### Among crystals that contain selenium, one crystal with the wanted Young's modulus

Which of 14 crystals that contain selenium has a Young's modulus of 36.7 GPa, within 2.0 GPa? The Young's modulus is calculated with PET-MAD-S 1.6+D3(BJ) in UPET 0.3.1, one candidate at a time. Previous calculations have established the volume per atom of all the candidates, which are summarised in the table below.

| candidate | structure | volume per atom (Å³) |
|---|---|---|
| Bi2Sb2Se5S | C2/m | 27.4 |
| GaInSeS | P-6m2 | 25.1 |
| WMo3Se2S6 | Pmm2 | 18.5 |
| GaCu2BSe4 | I-4 | 19.0 |
| ScAlGa2Se6 | R3 | 21.6 |
| W4Se5O3 | Cm | 17.4 |
| ZrSeS | P2/m | 24.2 |
| Ga12Te9SeS2 | P31m | 28.2 |
| Cd3HgSe3S | Pm | 27.7 |
| ZnPbTeSe | R3m | 31.8 |
| Bi4TeSe5 | R3m | 29.7 |
| Al4Te2SeS | P3m1 | 27.0 |
| In8Te2Se5S | P3m1 | 30.4 |
| MoTeSe | C2/m | 23.1 |

In crystals that contain selenium, as earlier calculations show, a larger volume per atom mostly coincides with a lower Young's modulus. The search takes this tendency as its guide. For ScAlGa2Se6, the first crystal examined, the result is 62.0 GPa. Since the value is too high, the next candidate should have a larger volume per atom. Bi2Sb2Se5S, with 27.4 Å³, gives 54.0 GPa. With the value above the target, ZnPbTeSe is chosen for its larger volume per atom of 31.8 Å³. Its result is 30.3 GPa. Linear estimation gives a volume per atom of about 30.6 Å³ for the target. Among the candidates left, In8Te2Se5S lies nearest at 30.4 Å³, and its result is 37.3 GPa. That matches the target of 36.7 GPa, so this crystal is the one being looked for.